# Controlling the lattice parameter a of GeSnN2 (I-42d) with the pressure

Using VASP with PBEsol, we search for the pressure at which the lattice parameter a of GeSnN2 (I-42d) equals 5.5454 Å to within 0.0020 Å. For this question, results are available only for 0, 4, 8 and 16 GPa.

We start with 0 GPa and obtain 5.5512 Å. The result is too high. Physics helps with the next choice here: pressure usually shortens the lattice parameters. Following this, we move to 8 GPa, which gives 5.5363 Å. Fitting a straight line to the last two points, we expect the target at roughly 3.1 GPa. The closest available choice, 4 GPa, yields 5.5456 Å. That lies close enough to the target of 5.5454 Å, and the search is complete after three runs.